## The density of BN (P6_3/mmc) as a function of biaxial strain in the (0001) plane

For BN (P6_3/mmc), we seek the biaxial strain in the (0001) plane at which the density comes to 2.179 g/cm³ within 0.010 g/cm³, using r2SCAN+rVV10 calculations in VASP 6.6.1. Calculations are available only at -1.5, 0, +1.5 and +3 %, so the answer must be chosen from these settings.

Starting at 0 % gives 2.329 g/cm³. The value so far is too high. Since stretching a crystal usually lowers its density, the next run uses +1.5 %, which gives 2.252 g/cm³.

A linear estimate from the last two results puts the target at about +2.9 %, so the run is made at +3 %, the closest setting available, and gives 2.181 g/cm³. With this result inside the tolerance, the search stops.

The table that follows gives each run in turn, from first to last.

| strain (%) | density (g/cm³) |
|---|---|
| 0 | 2.329 |
| 1.5 | 2.252 |
| 3 | 2.181 |